Using PBEsol in the unnamed code, we seek the pressure for which the c-axis phonon-limited resistivity at 300 K of Ti2CS (P6_3/mmc) comes to 15.0 μΩ cm, allowing a tolerance of 0.2 μΩ cm. Only the settings 0, 2.5, 5 and 10 GPa were available for the calculations, and any answer must be drawn from them.

The first run, at 0 GPa, gives 17.1 μΩ cm. With the first run at a limit of the range and its value too high, the search could move in one direction only. It turned next to 5 GPa, and the result was 15.0 μΩ cm. This meets the target of 15.0 μΩ cm within the tolerance, and the search stops.